At what biaxial strain in the (100) plane does Ta2O5 (Pmmn) reach a band gap of 2.36 eV, within 0.02 eV? Calculations with PBEsol in VASP 6.6.1 can answer that, as follows. The set of settings is fixed at -1.5, 0, +1.5 and +3 %, and runs outside that set are not possible.

I started at 0 %, which gives 2.14 eV.

Too low so far. To see which way the value moves, a second run at +1.5 % is needed, and it gives 2.36 eV.

That falls within the tolerance around the target, which ends the search.